**Pressure required for a given lattice parameter a of Rb2O (antifluorite)**

The aim is to find the pressure at which Rb2O (antifluorite) has a lattice parameter a of 6.73 Å, within 0.01 Å. The lattice parameter a is calculated with HSE06 in the unnamed code. Only the settings 0, 0.5, 1, 1.5 and 2 GPa are accessible to the calculations.

The search starts at 0 GPa, which gives 6.77 Å. 0.5 GPa is chosen next because the value so far is too high and pressure usually shortens the lattice parameters. It gives 6.73 Å. That lies within the tolerance, so no further run is needed. Total: two runs.